At which biaxial strain in the (0001) plane does the minimum direct gap of Al4C3 (R-3m) reach 1.897 eV, within 0.005 eV? Calculations with LDA in Quantum ESPRESSO answer this. These calculations use structures relaxed with PBEsol. We can run at -1.5, 0, +1.5 and +3 % and at no other setting.

The first run, at 0 %, gives 1.996 eV. This exceeds the target, but a single run cannot show the direction. At +1.5 %, the second run yields 1.962 eV.

Right direction, too short a step. Going on to +3 % gives 1.896 eV. That is within tolerance, so no further run is needed. The search took three runs. By interpolation, the value 1.897 eV itself lies at about +2.98 %.